We seek the pressure at which SiC (wurtzite) has a mean nearest-neighbour distance of 1.8458 Å (tolerance 0.0020 Å). The mean nearest-neighbour distance is calculated with PBEsol, using Quantum ESPRESSO. The runs are restricted to 0, 5, 10, 15 and 20 GPa, and no other settings are available.

We start at 0 GPa and obtain 1.8830 Å. The current result is too high. Given that pressure usually brings the atoms closer together, 5 GPa is the sensible next choice, and it yields 1.8697 Å. Linearly, the target would lie at about 14.0 GPa. The closest setting available is 15 GPa. It gives 1.8460 Å. This is within the tolerance of the target, so the search ends here.